It was to be found which of 9 crystals that contain calcium reaches an elastic constant C11 of 64.0 GPa, within 9.0 GPa. For this, the candidates were calculated one at a time with PBEsol, using Quantum ESPRESSO.

For each candidate the volume per atom was known beforehand from earlier calculations, as shown in the following table.

```
candidate	volume per atom (Å³)
BaCa2F6 (P-3m1)	15.33
CaGe2PbO6 (Fm-3m)	10.92
CaHg (CsCl type)	25.68
Ba2CaF6 (P-3m1)	17.35
CaCo2Ge2 (I4/mmm)	15.59
CaLi2SiO4 (I-42m)	10.17
CaMg2AsP (P3m1)	22.00
BaCaNb2O6 (Fm-3m)	13.12
CaSiO3 (R-3c)	13.58
```

For crystals that contain calcium, a larger volume per atom has been found in earlier results to go mostly with a lower elastic constant C11. The choice was guided by this.

A value of 168.8 GPa was obtained for CaSiO3, the first candidate.

To bring the result down, Ba2CaF6 was taken next, as its volume per atom of 17.35 Å³ is larger. It gave 91.0 GPa.

The result exceeded the target, and CaMg2AsP, whose volume per atom was 22.00 Å³, was chosen for its larger volume per atom. It gave 113.8 GPa.

The rule of thumb did not hold for CaMg2AsP: its result lies further from the target. So more than the volume per atom counts, and further candidates were calculated. To bring the result down, CaHg was taken next, as its volume per atom of 25.68 Å³ is larger. It gave 63.8 GPa.

This crystal is therefore the one that was looked for, and the search was ended there.